**Searching crystals of space group P-6m2 for a specified maximum zone-centre phonon frequency without LO shift**

Which of 11 crystals of space group P-6m2 has a maximum zone-centre phonon frequency without LO shift of 731.16 cm⁻¹, within 20.00 cm⁻¹, is determined by calculating the maximum zone-centre phonon frequency without LO shift of one candidate at a time with PBE in the unnamed code. The mean atomic mass of each candidate is already known and is listed below.

```
candidate  mean atomic mass (u)
LiY6In                     81.9
Al2CO                      20.5
ScAlBi2O6                  58.6
HfVN2                      64.4
Cu2TeSe                    83.4
TaNbN2                     75.5
Sc2InCuO4                  41.5
GaInAg2O4                  58.0
TiTa8AlC6                  99.7
Pb6TeSe4S                 143.2
Zn2BrCl3                   52.8
```

For crystals of space group P-6m2, earlier results indicate that the maximum zone-centre phonon frequency without LO shift is mostly lower where the mean atomic mass is higher. This trend is used to select the next candidate.

1. The first calculation, for HfVN2, gives 640.90 cm⁻¹.
2. The result is too low. The next candidate therefore has a lower mean atomic mass: Zn2BrCl3, at 52.8 u, which gives 279.72 cm⁻¹.
3. For Zn2BrCl3, the result departs from the target instead of approaching it. This indicates that the mean atomic mass does not account for everything. The search continues nonetheless. With the value too low, the next choice is Al2CO, whose mean atomic mass of 20.5 u is lower. The calculation gives 736.85 cm⁻¹.

The result agrees with the target of 731.16 cm⁻¹ within the tolerance, and this crystal is therefore the one that was sought.